## Which of the crystals that contain zirconium has the wanted mean nearest-neighbour distance

The task is to pick from 11 crystals that contain zirconium the one whose mean nearest-neighbour distance is 2.65 Å, to within 0.03 Å. Each candidate in turn is calculated with SevenNet-0, using SevenNet. The mean atomic mass is already known for each candidate.

```
candidate            mean atomic mass (u)
Ca2ZrRuO6 (Fm-3m)                   36.84
ZrMn2 (cubic Laves)                 67.03
BaZrAl2O6 (Imm2)                    37.85
ZrCu (Cmcm)                         77.39
Zr3CN2 (P-3m1)                      52.28
ZrAl2PbO6 (R32)                     44.84
ZrTiAl4O10 (Amm2)                   25.44
ZrHfO4 (P2_1/c)                     55.62
ZrHfTiGeO8 (P2)                     43.18
Sr3Sc2ZrO9 (P-3m1)                  39.20
Zr3HfN4 (Cmmm)                      63.52
```

In crystals that contain zirconium, a higher mean atomic mass tends to come with a larger mean nearest-neighbour distance. Earlier results show this, and it steers the next pick. Starting with BaZrAl2O6, we obtain 2.01 Å. The result falls short of the target, so a higher mean atomic mass is needed. ZrCu has 77.39 u and gives 2.65 Å. That matches the target of 2.65 Å. The search ends here.